The target is a volume per atom of 17.946 Å³ for TaAg3 (Cu3Au type), within 0.020 Å³. To find the strain along [111] under uniaxial stress that gives it, runs with PBE in VASP 6.6.1 were made. Runs are restricted to -3, -1.5, 0, +1.5 and +3 %, and no intermediate settings can be computed.

Starting at +3 %, the calculation yields 18.271 Å³. So far the value is too high. Since stretching a crystal usually gives it more volume, the next setting lies on the side that corrects this, and 0 % gives 18.075 Å³.

According to a straight line through the last two runs, about -2.0 % should meet the target. The run at -1.5 %, the closest setting, gives 18.000 Å³. Drawing a straight line through the last two results puts the target near -2.6 %, so the next run is at -3 %. It gives 17.933 Å³. The target of 17.946 Å³ is met within the tolerance, and no further runs are needed.